In this section I look among 12 crystals of space group Cmmm that contain nitrogen for one whose density is 7.569 g/cm³, to within 0.100 g/cm³. Each candidate was calculated in turn with r2SCAN, using VASP 6.6.1. The table below gives the mean atomic mass of every candidate, which was known before the search began.

| candidate | mean atomic mass (u) |
|---|---|
| YSc2GaN4 | 38.1 |
| YSc2InN4 | 43.7 |
| YSc2AlN4 | 32.7 |
| ZrTiN2 | 41.8 |
| Zr3HfC2N2 | 63.0 |
| AlIn3N4 | 53.4 |
| ScNbN2O | 36.4 |
| Ti4CN3 | 30.7 |
| ZrNb7N8 | 53.4 |
| V4CN3 | 32.2 |
| ZrRu3N4 | 56.3 |
| Zr4CN | 65.2 |

To choose among the candidates, I rely on a trend seen in earlier results for crystals of space group Cmmm that contain nitrogen: where the mean atomic mass is higher, the density is mostly higher as well. For YSc2InN4, the first candidate, I obtain 5.755 g/cm³. The result is below the target. Moving to a higher mean atomic mass, I took ZrRu3N4, at 56.3 u, which gives 9.089 g/cm³. Since the value exceeds the target, the next candidate should have a lower mean atomic mass. I chose AlIn3N4 (53.4 u) and obtained 7.631 g/cm³. I stop here, since this crystal meets the target of 7.569 g/cm³.